Required strain along [001] under uniaxial stress for a target volume per atom in PdGe (Pnma)

For PdGe (Pnma), which strain along [001] under uniaxial stress gives a volume per atom of 15.810 Å³ within 0.004 Å³? Calculations with PET-OMAD-S in UPET answer this. Runs are possible at -2.25, -1.5, -0.75 and 0 % only.

The first run is at -2.25 %. It gives 15.720 Å³. The last result was too low. The next step follows because stretching a crystal usually gives it more volume. It is -0.75 %, which gives 15.777 Å³. By a straight line through the last two results, the target lies at about +0.12 %. Closest setting: 0 %. It gives 15.807 Å³. The target was 15.810 Å³. This result is within the tolerance, so the search stops.